Among 12 crystals that contain vanadium, we want one with a maximum zone-centre phonon frequency without LO shift of 541.0 cm⁻¹, accepting a deviation of up to 10.0 cm⁻¹. The candidates are run one by one with MACE-MPA-0 in MACE 0.3.16.

Previous calculations supply the mean nearest-neighbour distance of each candidate. They are summarised in the following table.

\begin{tabular}{lrr}
\hline
candidate & structure & mean nearest-neighbour distance (Å) \\
\hline
VW3Si4Ge4 & Imm2 & 2.60 \\
ZrHfVN3 & I4mm & 2.17 \\
ZrV2N3 & I4/mmm & 2.01 \\
TiNbV2O8 & P2/m & 1.98 \\
VCr2AlSe6 & R3 & 2.53 \\
Ta2VCN2 & Amm2 & 2.00 \\
VIrSi2 & Pmc2\_1 & 2.35 \\
VMnFe4 & P-6m2 & 2.43 \\
HfNbV2O8 & C2/m & 2.02 \\
HfVC & P3m1 & 2.14 \\
V4ZnPbC2 & P-6m2 & 2.24 \\
Hf3V2N5 & Immm & 2.16 \\
\hline
\end{tabular}

For crystals that contain vanadium, previous results suggest that the mean nearest-neighbour distance and the maximum zone-centre phonon frequency without LO shift tend to move in opposite directions: a larger mean nearest-neighbour distance mostly means a lower maximum zone-centre phonon frequency without LO shift. The search makes use of this. The search begins with HfNbV2O8, with a maximum zone-centre phonon frequency without LO shift of 670.0 cm⁻¹. Too high. We therefore moved to a larger mean nearest-neighbour distance and took V4ZnPbC2, with 2.24 Å. It yields 546.2 cm⁻¹. This crystal meets the target within the tolerance, so no further candidates were needed after two runs.